**A target mean nearest-neighbour distance among crystals of three elements**

Which of 12 crystals of three elements comes to a mean nearest-neighbour distance of 2.2488 Å, within 0.0300 Å, is found by calculating the candidates one after another with r2SCAN+D4 in the unnamed code. The mean atomic mass of every candidate is already known and is listed in the table below.

```
candidate  structure  mean atomic mass (u)
In2AsP         I-42d                 83.88
InCuCl4         P2/m                 53.36
Bi4SeS5           Pm                107.52
Ca2MgO3        P-3m1                 25.41
ZnCdO2        P4/mmm                 52.45
CdBrCl            Cm                 75.92
Mg5ZnSe6          R3                 55.06
MgZnO2         P-3m1                 30.42
LiGaSe2        I-42d                 58.65
AlIn3N4           Cm                 53.43
Mg2SiO4       spinel                 20.10
LiInSe2        I-42d                 69.93
```

For crystals of three elements, earlier results suggest a useful rule: where the mean atomic mass is higher, the mean nearest-neighbour distance is mostly larger too. This helps decide which candidate to try.

We start with LiInSe2. Its mean nearest-neighbour distance is 2.5504 Å. The result is above the target. Turning to a crystal with a lower mean atomic mass, we pick ZnCdO2 (52.45 u) and get 2.2511 Å. That result lies within the tolerance, which makes this crystal the one being sought. The search ends after two runs.